### Which of the crystals with the fcc structure has the shear modulus we want

Which of 11 crystals with the fcc structure has a shear modulus of 56.60 GPa, within 3.00 GPa? To find out, we run CHGNet 0.3.0 calculations in the chgnet package, one candidate per run.

From earlier calculations we already know the mean nearest-neighbour distance of each candidate:

| candidate | mean nearest-neighbour distance (Å) |
|---|---|
| Ti | 2.9106 |
| Co | 2.4781 |
| Al | 2.8590 |
| Ni | 2.4773 |
| Y | 3.5976 |
| Ac | 4.0057 |
| Sc | 3.2669 |
| Cu | 2.5576 |
| Pd | 2.7953 |
| Au | 2.9498 |
| Ir | 2.7411 |

Going by earlier results for crystals with the fcc structure, those whose mean nearest-neighbour distance is larger mostly have a shear modulus that is lower. That steers the next pick.

The first candidate is Au, and it gives 7.72 GPa.

Below the target. Next is Ni, whose mean nearest-neighbour distance is smaller at 2.4773 Å, giving 68.72 GPa.

Drawing a straight line through these two points, the target falls near a mean nearest-neighbour distance of 2.5712 Å. Closest among the remaining crystals is Cu (2.5576 Å), which gives 31.10 GPa.

The result lies below the target. The next candidate therefore has a smaller mean nearest-neighbour distance, namely Co at 2.4781 Å, and gives 45.79 GPa.

Between 2.4773 Å and 2.4781 Å: that's the mean nearest-neighbour distance the wanted crystal should have, judging by the results and the rule we followed. Unfortunately, none of the untried candidates has a mean nearest-neighbour distance in that interval, so there's nothing left to pick. Of the four runs we made, the one that got nearest was for Co, at 45.79 GPa.